## Search among crystals that contain aluminium for a target formation energy

This page records a search among 14 crystals that contain aluminium for a formation energy of -0.4616 eV/atom, within 0.0800 eV/atom. Each candidate is calculated in turn with SevenNet-0 in SevenNet 0.13.0.

For reference, mean nearest-neighbour distance is listed below for all candidates, taken from calculations made earlier.

| candidate | mean nearest-neighbour distance (Å) |
|---|---|
| AlCuO2 (P6_3/mmc) | 1.893 |
| AlGa3As2P2 (Cm) | 2.403 |
| AlGaO3 (Imma) | 1.859 |
| Al2GaAsP2 (Cm) | 2.393 |
| AlIn2P3 (Cm) | 2.475 |
| AlGa4As5 (Imm2) | 2.483 |
| AlAgSeO (R3m) | 2.357 |
| Al6Sb5As (P3m1) | 2.635 |
| Zr3Al3C5 (P6_3/mmc) | 2.154 |
| AlInO3 (R3) | 1.971 |
| Al5Ni3CuIr (P4mm) | 2.515 |
| AlAsN2O (Cc) | 1.755 |
| YAlIn2O6 (R3) | 2.034 |
| Sc2Al3GaIn2O12 (R3) | 1.950 |

Earlier results for crystals that contain aluminium show that those with a larger mean nearest-neighbour distance mostly have a higher formation energy. This was used to guide the choice of candidates. First, Zr3Al3C5 is tried, giving -0.5940 eV/atom. Since the value is too low, a larger mean nearest-neighbour distance is looked for. Al2GaAsP2 (2.393 Å) is chosen and gives -0.5275 eV/atom. This crystal is therefore the one that was sought, and the search ends after two runs.